At which pressure does the volume per atom of AlRu (CsCl type) reach 12.9 Å³, within 0.1 Å³? Calculations with LAK in VASP are used to find out. Only the settings 0, 3, 6 and 12 GPa can be computed.

At 0 GPa, the starting point, the result is 13.6 Å³. It is established that pressure lowers the volume per atom. With the value so far too high, the search continues at 6 GPa. The result is 13.3 Å³. A straight line through the last two runs reaches the target at about 14.0 GPa. The nearest available setting is 12 GPa, which gives 12.9 Å³. With the target at 12.9 Å³, the result falls within the tolerance. The search therefore stops.